Candidates: 15 crystals that contain selenium. Target density 4.857 g/cm³ ± 0.100 g/cm³. One calculation per candidate, PBE, the unnamed code.

Mean atomic mass is available for every candidate:

| candidate | structure | mean atomic mass (u) |
|---|---|---|
| ZrPdSe3 | cubic perovskite | 86.91 |
| ZnSe3 | Cmmm | 75.57 |
| PbSe2 | fluorite | 121.71 |
| Bi2Se3 | P-6m2 | 130.97 |
| Sn3SeS2 | I4/mmm | 83.20 |
| HgPtSeF3 | P1 | 88.61 |
| Pt2Se3 | P-3m1 | 125.41 |
| BeSe2 | P6_3/mmc | 55.65 |
| MgCd3Se4 | R-3m | 84.68 |
| SiSe3 | P6_3/m | 66.25 |
| ZrPdSe4 | I4/mmm | 85.59 |
| GeSe3 | I4/mmm | 77.39 |
| Ga3InSe2 | P4mm | 80.32 |
| InSe | rock salt | 96.90 |
| Zn4SeO3 | P6/mmm | 48.56 |

Earlier results for crystals that contain selenium show that a higher mean atomic mass mostly goes with a higher density. This guides the choice of candidates here. Run 1, PbSe2: density 6.709 g/cm³. Too high, so the search moves to a lower mean atomic mass. HgPtSeF3, with 88.61 u, gives 7.086 g/cm³. Against the heuristic: HgPtSeF3 is further from the target. Mean atomic mass is not all that counts. Continuing. Since the value was too high, BeSe2 was calculated next, its mean atomic mass of 55.65 u being lower. The result was 4.798 g/cm³. Result for BeSe2: 4.798 g/cm³. Within tolerance. Search ends.